## Matching a required Debye temperature among crystals of three elements

Among 11 crystals of three elements, one with a Debye temperature of 144 K, within 30 K, is sought. Calculations use GFN1-xTB in tblite 0.8.0, one candidate per run.

Earlier calculations give the volume per atom for each candidate:

```
candidate  structure  volume per atom (Å³)
AlGa2As3        C222                  23.2
Al4AsP3        P-43m                  21.4
GaAl3As4        P3m1                  22.2
LiAg3Cl4       P-43m                  24.6
MgGa2O4       spinel                  11.0
HfSi4C5           Cm                  12.2
B6AsP5            Cm                  12.1
Si2Ge3Sn3       P3m1                  26.6
Al2AsP         P-4m2                  21.4
B4As3P         P-43m                  12.8
Si4SnC5          R3m                  11.7
```

For crystals of three elements, earlier results link a larger volume per atom to a lower Debye temperature in most cases. This trend guides which candidate comes next. B4As3P is calculated first and gives 725 K. The value is too high. Si2Ge3Sn3, whose volume per atom is larger at 26.6 Å³, gives 164 K. Si2Ge3Sn3 meets the target with 164 K, after two runs.